This section follows a search through 13 crystals of space group P3m1 that contain sulfur for a band gap of 0.44 eV, with a tolerance of 0.05 eV, where each candidate was calculated in turn with PBEsol in SIESTA 5.4.2. For each candidate, the formation energy is already known from previous calculations and is shown below.

| candidate | formation energy (eV/atom) |
|---|---|
| Zn6Cd2Se3S5 | −0.682 |
| Zn3Cd3Se2S4 | −0.628 |
| Hg6TeSe4S | −0.241 |
| Cd2HgS3 | −0.520 |
| Hg6TeSeS4 | −0.244 |
| Zn6TeSe4S | −0.553 |
| NaCu4SO3 | −0.487 |
| InCuSeS | −0.344 |
| YAuSO | −1.375 |
| GePb2Te2S | −0.330 |
| MgCd2S3 | −0.906 |
| ZnCd5SeS5 | −0.680 |
| Cd6TeSe4S | −0.512 |

Earlier results for crystals of space group P3m1 that contain sulfur show that those with a higher formation energy mostly have a smaller band gap, and this guided the choice of candidates.

1. Hg6TeSe4S is taken first, and its band gap comes to 0.00 eV.
2. Since the result lies below the target, the next candidate has a lower formation energy. It is Cd6TeSe4S, at −0.512 eV/atom, and it gives 0.00 eV.
3. As the result falls short of the target, ZnCd5SeS5, with a lower formation energy of −0.680 eV/atom, is calculated next and gives 0.90 eV.
4. The two most recent results, joined by a straight line, point to a formation energy near −0.594 eV/atom, and Zn3Cd3Se2S4, with −0.628 eV/atom the closest of those left, gives 1.28 eV.
5. Against the expected trend, the result for Zn3Cd3Se2S4 lies further from the target, a sign that more than the formation energy matters. The search proceeds. To bring the value down, the search moves to a higher formation energy and takes Cd2HgS3 (−0.520 eV/atom), which gives 0.45 eV.

This crystal meets the target within the tolerance and ends the search.